## A screen of crystals of space group I4/m that contain oxygen for a chosen maximum atomic spin moment

Using PBE in the unnamed code, the maximum atomic spin moment was computed candidate by candidate to find, among 10 crystals of space group I4/m that contain oxygen, one at 1.031 μB within 0.040 μB.

Values of the volume per atom from earlier calculations were available for all candidates and are given below.

```
candidate  volume per atom (Å³)
Ce2AlRuO6                 11.50
Sc2AlRuO6                 10.39
Sr2NiTeO6                 12.79
Sr2HfRuO6                 13.17
Sr2ZrRuO6                 13.25
Sr2NiWO6                  12.52
Sr2RuSnO6                 13.16
Sr2RuGeO6                 12.02
VO2                       12.14
TiRuPb2O6                 12.53
```

For crystals of space group I4/m that contain oxygen, earlier results indicated that the maximum atomic spin moment was mostly larger when the volume per atom was larger. The choice of candidates followed this trend. We began with Sr2RuSnO6, which gave 1.077 μB. As the result was too high, Sr2NiTeO6 followed, with a smaller volume per atom of 12.79 Å³. It gave 1.551 μB. With Sr2NiTeO6, the result moved in the wrong direction, which indicated that the volume per atom was not all that counted. Further candidates were calculated. As the result was too high, Ce2AlRuO6 followed, with a smaller volume per atom of 11.50 Å³. It gave 0.586 μB. A linear estimate from the last two results indicated a volume per atom of about 12.09 Å³. The nearest remaining candidate, VO2 (12.14 Å³), yielded 0.791 μB. The result fell short of the target, so a candidate with a larger volume per atom was calculated next. For TiRuPb2O6, with 12.53 Å³, the result was 1.054 μB. This crystal was therefore identified as the one sought, and the search ended after five runs.